**Formation energy of Y2Sc2In3N7 (Imm2) as a function of share of In replaced by Ga**

We search for the share of In replaced by Ga that brings the formation energy of Y2Sc2In3N7 (Imm2) to -1.08 eV/atom. The tolerance is 0.01 eV/atom. All runs use PBEsol in the unnamed code. We can run at 0, 33.3, 66.7 and 100 %. No other settings are possible.

At 66.7 %, the first run yields -1.05 eV/atom. The value is too high. With one point the direction is unclear. At 0 %, the second run gives -1.00 eV/atom. The result moved away from the target. Reversing the direction, we run at 100 % and get -1.08 eV/atom. The result lies within the tolerance. No further runs are needed.

The runs appear below in the order in which they were carried out.

| share replaced (%) | formation energy (eV/atom) |
|---|---|
| 66.7 | -1.05 |
| 0 | -1.00 |
| 100 | -1.08 |